Using GPAW at the PBE+D3(BJ) level, I search for the pressure that brings the volume per atom of Ga2TeSe (P-6m2) to 25.8 Å³, with a tolerance of 0.2 Å³. I could only run calculations at 0, 2, 4 and 8 GPa, so the answer is restricted to these settings.

My first run, at 0 GPa, gives 27.3 Å³.

At this point my result was too high. It is known that pressure lowers the volume per atom, so the next setting I chose was 2 GPa, and it yielded 25.8 Å³. This is close enough to 25.8 Å³ to meet the tolerance, and I stopped there.